**Selecting one of the crystals of four elements by its band gap**

Among 13 crystals of four elements, I looked for one with a band gap of 0.5 eV within 0.1 eV, calculating the band gap with r2SCAN in the unnamed code for one candidate at a time. The following table gives the previously calculated mean nearest-neighbour distance for each candidate.

```
candidate    structure  mean nearest-neighbour distance (Å)
YSc3AlN5           R3m                                 2.23
Si9GeSnC            Cm                                 2.24
NbMnAlCo         F-43m                                 2.56
ZnGaCuIr         I-4m2                                 2.64
AlIn3AsN3         P3m1                                 2.12
ZrTiZn2O6           R3                                 1.96
Al2InAsP2         P3m1                                 2.42
ScAl2InO6        P-3m1                                 1.92
Al6CoRh3Ru2       Pmmm                                 2.54
ZrVSiC             R3m                                 2.26
ZnCdSb2O7         Imma                                 2.01
Sr2MgTeO6        Fm-3m                                 2.10
In2Cu2SeS3          C2                                 2.37
```

Earlier results for crystals of four elements show that those with a larger mean nearest-neighbour distance mostly have a smaller band gap. I used this trend to guide the choice of candidates.

The first candidate was ScAl2InO6, for which I obtained a band gap of 3.7 eV. Since the result is above the target, the next candidate was Al2InAsP2, with a larger mean nearest-neighbour distance of 2.42 Å. This gave 1.7 eV. With the result too high, I selected ZnGaCuIr, which has a larger mean nearest-neighbour distance of 2.64 Å. It yielded 0.0 eV. A straight line through the last two results puts the target at a mean nearest-neighbour distance of about 2.58 Å. Of the remaining candidates, NbMnAlCo comes closest, at 2.56 Å, and it gave 0.4 eV. This agrees with 0.5 eV within the tolerance, so no further candidates needed to be examined.